The task is to find which of 10 point defects in crystals that contain iodine has a maximum gap near the Fermi level of 2.8 eV, within 0.1 eV. The maximum gap near the Fermi level is calculated for one candidate at a time with PBEsol in GPAW 26.7.0.

Values of distance to the site's neighbours for each candidate, from earlier calculations, are listed below.

| candidate | crystal structure | defect | mean distance to neighbours (Å) |
|---|---|---|---|
| CdI2 | – | 7.14% S, sheet | 2.582 |
| ScTeI | – | 25% Sb, sheet | 2.863 |
| AsI3 | – | Ge-doped, sheet, cell of 32 atoms | 2.850 |
| Rb2IBr | P4/mmm | Se-doped, cell of 32 atoms | 3.460 |
| CsI | rock salt | Cl-doped, cell of 32 atoms | 3.621 |
| CsRbIBr | P4/mmm | Cl-doped, cell of 32 atoms | 3.573 |
| Li4PbSe2I2 | P4/mmm | 25% Sb | 2.771 |
| KNaI2 | R-3m | Te-doped, cell of 28 atoms | 3.379 |
| BaI2 | P-62m | Br-doped, cell of 27 atoms | 3.294 |
| NaCa2TlI6 | Amm2 | Te-doped, cell of 30 atoms | 3.170 |

For point defects in crystals that contain iodine, earlier results indicate that a larger distance to the site's neighbours mostly goes with a larger maximum gap near the Fermi level. The next candidate is chosen on this basis.

First run: Cl-doped CsRbIBr, with a maximum gap near the Fermi level of 3.9 eV. Above target. Next is Te-doped NaCa2TlI6, with a smaller distance to the site's neighbours (3.170 Å). Result: 2.6 eV. A straight line through the last two results puts the target at a distance to the site's neighbours of about 3.232 Å. Of the remaining candidates, Br-doped BaI2 comes nearest (3.294 Å), and it gives 2.8 eV. This is the required crystal. The search is complete after three runs.